The task: find the biaxial strain in the (010) plane at which WMo3S8 (Pmm2) has a band gap of 0.83 eV, within 0.01 eV. We use PBE+D3(BJ) in GPAW 26.7.0 for each run. Pick from -2.4, -1.2, 0, +1.2 and +2.4 %. Those are the only settings we can run.

Our first setting is 0 %. It gives 0.76 eV.

This is below the target. One point alone shows no direction, so we add a run at −2.4 %. It gives 0.83 eV.

That falls within the tolerance. We are done after two runs.